The biaxial strain in the (0001) plane is sought at which the strain normal to the plane of Pt2Si3 (P6_3/mmc) comes to 0.950 %, to within 0.090 %. Runs use PBE with VASP. Calculations are available only at -1.6, -0.8, +0.8 and +1.6 %.

At −0.8 %, the starting point, the result is 0.468 %. The value so far is too low. Since a crystal that is stretched in a plane usually gets thinner across it, the next run uses −1.6 %, which gives 0.971 %. With this run the target of 0.950 % is reached within the tolerance, after two runs in all. By interpolation between runs, 0.950 % corresponds to roughly −1.567 %.